Question: at which biaxial strain in the (100) plane does the mean nearest-neighbour distance of Ti3NbO8 (C2/m) reach 1.975 Å, within 0.002 Å? Calculations with PBEsol in VASP answer it. Runs are available only at -2.4, -1.2, 0, +1.2 and +2.4 %.

The search starts at 0 %. The result is 1.967 Å. The value so far is too low. Since stretching a crystal usually moves its atoms apart, the next setting is +1.2 %. It gives 1.976 Å. This meets the target of 1.975 Å. No further runs.